We search 12 crystals that contain hafnium for one with a shear modulus of 24.3 GPa. A deviation of up to 5.0 GPa is accepted. Each candidate is calculated in turn with PET-OMat-S in UPET. For each candidate, earlier calculations provide the formation energy. The table collects these values.

| candidate | structure | formation energy (eV/atom) |
|---|---|---|
| HfTi5Cr2N8 | I4/mmm | -1.436 |
| Hf6TaB7 | C2/m | -0.451 |
| Zr2HfN4 | I-42d | -1.500 |
| ZrHf4C5 | I4/mmm | -0.986 |
| HfNb5 | P2/m | 0.034 |
| Hf3Nb5N8 | Pmm2 | -1.337 |
| HfPd5 | F-43m | -0.394 |
| HfGaAu | half-Heusler | -0.501 |
| Hf2V2SiGe | P4mm | -0.668 |
| SrHfZn6Ge3 | P-6 | -0.216 |
| HfWCN | R3m | -0.711 |
| HfMoSi | Ima2 | -0.506 |

Earlier results for crystals that contain hafnium show a pattern. Those with a higher formation energy mostly have a lower shear modulus. This guides our choice among them.

The search begins with ZrHf4C5, which gives 165.3 GPa.

The value is too high. We therefore choose a crystal with a higher formation energy. That crystal is HfNb5, with 0.034 eV/atom. It gives 19.9 GPa.

This crystal meets the target within the tolerance. No further candidates are needed.